Among 11 crystals that contain yttrium, the aim is to find one with an effective electron mass of 0.451 mₑ, within 0.030 mₑ, by calculating the effective electron mass with PBE in CP2K 2026.2 for one candidate after another. All structures had first been relaxed with PBEsol.

Earlier calculations provide the band gap for every candidate, as collected in the following table.

| candidate | structure | band gap (eV) |
|---|---|---|
| LaYSiGeO7 | P1 | 4.446 |
| YNbO4 | P-1 | 3.283 |
| KY2AgO4 | C2/m | 2.127 |
| YScO3 | P-3m1 | 3.587 |
| YAlO3 | R32 | 4.254 |
| Y2ScAlGaN5 | Cm | 0.922 |
| YAlGaInO6 | R3 | 3.024 |
| YScGaN3 | Cmmm | 0.507 |
| YAlIn2O6 | R3 | 2.591 |
| Y2Si2O7 | C2/m | 4.991 |
| YInN2 | C2/m | 0.581 |

Among crystals that contain yttrium, a larger band gap has mostly gone with a larger effective electron mass in earlier results, and this guides the search. To begin with, YScO3 is calculated and yields 1.044 mₑ. Since the result is too high, the next candidate has a smaller band gap. This is Y2ScAlGaN5, at 0.922 eV, and it gives 0.371 mₑ. Too low a result calls for a larger band gap, and KY2AgO4, with 2.127 eV, gives 0.449 mₑ. The crystal thus meets the target within the tolerance, and the search ended.